We look for the biaxial strain in the (10-10) plane that brings the minimum direct gap of Sn4SeS7 (R3m) to 0.556 eV within 0.010 eV, using LDA in GPAW. Runs are possible at -2.4, -1.6, -0.8 and 0 %, and at no other setting.

We start at 0 % and obtain 0.712 eV. We start at the end of the available settings, and the value comes out too high. The remaining settings all lie on one side, so we take -0.8 % next and find 0.647 eV.

A linear estimate puts the target at about -1.92 %. The closest available setting is -1.6 %, which yields 0.584 eV. That moves toward the target but falls short, so the next run is at -2.4 %, which yields 0.524 eV. We find no setting that satisfies the tolerance. The target 0.556 eV falls between the results of the adjacent settings -2.4 % and -1.6 %. The nearer one is -1.6 %, at 0.584 eV, and a straight line through both results crosses the target at about -1.97 %.